Target: an effective electron mass of 0.19 mₑ, within 0.01 mₑ, among 8 crystals that contain indium. Candidates are computed one by one using PBE in CP2K. The table lists the band gap of each candidate, taken from earlier calculations.

| candidate | structure | band gap (eV) |
|---|---|---|
| Al2InSbP2 | I-4m2 | 0.8 |
| AlGa4InP6 | P3m1 | 0.9 |
| AlIn2AsP2 | Cm | 0.8 |
| GaInBi2O6 | R3 | 1.6 |
| AlIn3P4 | P-43m | 1.0 |
| InI | CsCl type | 1.1 |
| ScInCdO4 | R3m | 1.2 |
| ScAlIn2N4 | Cmmm | 0.8 |

For crystals that contain indium, earlier results mostly pair a larger band gap with a larger effective electron mass, and this guides the search.

The first candidate is ScAlIn2N4, with an effective electron mass of 0.13 mₑ. Since the value is too low, we pick AlGa4InP6 with its larger band gap (0.9 eV) and obtain 0.19 mₑ. At 0.19 mₑ, AlGa4InP6 satisfies the target of 0.19 mₑ after two runs.